At which biaxial strain in the (001) plane does the density of states near the Fermi level of Zr2Ni (I4/mcm) reach 1.19 states/eV per atom, within 0.01 states/eV per atom? I answer this with PBE calculations in VASP. Runs are available at 0, +1, +2 and +3 % and at no other setting.

I begin with +2 %, which yields 1.16 states/eV per atom.

Too low, but from one point I do not know which way to move. A second run at +3 % gives 1.21 states/eV per atom.

Neither +2 % nor +3 % gives a result within the tolerance, although they are neighbours and 1.19 states/eV per atom lies between their results. There is no setting in between to try. The closest is +3 %, at 1.21 states/eV per atom, and a straight line between the two results suggests about +2.6 %.